The task is to find, among 12 crystals that contain silver, a crystal whose minimum direct gap is 0.860 eV to within 0.100 eV. Each candidate is calculated in turn with HSE06@PBE, using GPAW. All calculations start from structures that were relaxed with PBEsol in a previous step. To guide the choice, the table below lists the mean atomic mass of each candidate, which is already known.

| candidate | mean atomic mass (u) |
|---|---|
| Rb2AgAsO4 (P2_1/m) | 52 |
| LiIn2AgSe4 (I-4) | 83 |
| YZnAgP2 (P3m1) | 65 |
| Ba2AgSb (Heusler) | 126 |
| AgAu3O2 (R-3m) | 122 |
| NaAgF2 (P4/mmm) | 42 |
| Ba2LaAg5Se6 (C2/m) | 102 |
| GaInAg2Se4 (I-4) | 90 |
| SrAg4Se2I2 (P4/mmm) | 103 |
| MgAgF3 (cubic perovskite) | 38 |
| InAg6AuS4 (R-3) | 91 |
| RhAgO2 (R-3m) | 61 |

Earlier results for crystals that contain silver show that those with a higher mean atomic mass mostly have a smaller minimum direct gap, and we use this to guide the choice of candidates.

We begin the search with InAg6AuS4, obtaining a minimum direct gap of 1.437 eV.

The result lies above the target. Following the rule of thumb, we pick a crystal whose mean atomic mass is higher, namely SrAg4Se2I2 (103 u), and obtain 1.944 eV.

The rule of thumb fails for SrAg4Se2I2, whose result lies further from the target than before. The mean atomic mass alone does not settle the matter, and we carry on. Since we are above the target, the next candidate should have a higher mean atomic mass. We choose Ba2AgSb, whose mean atomic mass is 126 u, and get 0.895 eV.

This is the crystal we wanted, found after three runs.